Which of the films that contain cobalt reaches the wanted net spin moment per atom

Among 14 films that contain cobalt, the aim is to find a crystal with a net spin moment per atom of 0.79 μB, within 0.04 μB. Each candidate is calculated in turn, using LDA (VWN) in FLEUR. The geometries entering the workflow had already been relaxed using PBE, not the method of the property calculations. Each candidate's density of states near the Fermi level has been calculated before, and the table below summarizes these results.

```
candidate	crystal structure	film	DOS within 0.2 eV of the Fermi level (states/eV per atom)
Co5Ir2(0001)	–	14 Å, Ir at the surface	1.1
Fe5Co6Ni9(111)	–	10 Å, Co at the surface	1.0
Fe3Co2(001)	–	9 Å, Co at the surface	1.5
Co2Pd(10-10)	CdI2 type	11.4 Å	1.1
Co5Rh2(111)	–	14 Å, Rh at the surface	1.4
CoPd3(111)	Cu3Au type	4.5 Å	1.6
Fe4Co(001)	I4/mmm	21.4 Å	1.0
Co5Ni2(111)	–	14 Å, Ni at the surface	1.3
CoRh(11-20)	R-3m	7.9 Å	1.6
Co5Pt2(111)	–	14 Å, Pt at the surface	1.1
Co4Rh(10-10)	–	11 Å, Rh at the surface	1.1
FeCo(110)	CsCl type	12.1 Å	0.7
MnFe2CoNi2(001)	P2/m	6.1 Å	0.9
Fe2CoRh(001)	Cmcm	8.3 Å	0.8
```

Since, among films that contain cobalt, the net spin moment per atom has mostly been smaller where the density of states near the Fermi level is higher, the workflow takes this into account when choosing the next candidate.

Starting the search, Fe3Co2(001) is calculated first and gives 2.19 μB. This is too high, so the next candidate should have a higher density of states near the Fermi level. The choice is CoPd3(111), whose density of states near the Fermi level is 1.6 states/eV per atom, and it gives 0.77 μB. With this value the crystal meets the requirement, and no further candidates need to be calculated.